The aim here is to find the strain along [1-100] under uniaxial stress at which HfSiC2 (P3m1) has a minimum direct gap of 1.711 eV, within 0.010 eV. The minimum direct gap was calculated with PBE in CP2K. Only the settings 0, +1, +2 and +3 % are accessible in these calculations.

Starting at +1 %, we obtain 1.513 eV. This lies below the target. To learn in which direction the value changes, a second run was made at 0 %, giving 1.419 eV. The linear estimate based on the last two runs is about +3.1 %. At +3 %, the nearest setting available, the result is 1.717 eV. This is within the tolerance of the target, and the search ends here.